We search among 14 crystals of space group Pmmm for a crystal with a mean nearest-neighbour distance of 1.98 Å, within 0.02 Å. We calculate the mean nearest-neighbour distance for one candidate at a time with SevenNet-l3i5 in SevenNet. For every candidate, the mean atomic mass is already known and appears in the table below.

```
candidate   mean atomic mass (u)
KNaNbVO6                   30.19
Sc3InN4                    38.21
Ni7PdPtRu3                 84.63
Al7Co4Ir                   51.40
CoNiMo2                    77.38
Al8CuPtRu6                 67.56
AlCu3                      54.41
MgAlCuAs2                  52.94
KNaNbSbO6                  37.27
Fe3Ni7PdPt                 73.32
Cr3AlB4                    28.28
Zr2HfSiO8                  43.08
Y4AlInN6                   48.46
Ta2NbMoS8                  67.27
```

Earlier results for crystals of space group Pmmm show that those with a higher mean atomic mass mostly have a larger mean nearest-neighbour distance, and this guides the choice of candidates. The search begins with KNaNbSbO6, which yields 2.17 Å. A lower mean atomic mass should lower the result, so we calculate Cr3AlB4, with 28.28 u, and find 1.96 Å. This crystal fulfils the criterion, which concludes the search.